This section searches for the pressure that brings the lattice parameter b of AgW3 (P2/m) to 4.4678 Å, within 0.0020 Å. All runs use MACE-MPA-0 in MACE. We can only run the calculations at 0, 2.5, 5 and 7.5 GPa.

At 0 GPa, our first run yields 4.4938 Å. The current value is too high, and pressure usually shortens the lattice parameters. The next setting is therefore 5 GPa. It returns 4.4685 Å. This lies within the tolerance of the target, so the search ends after two runs.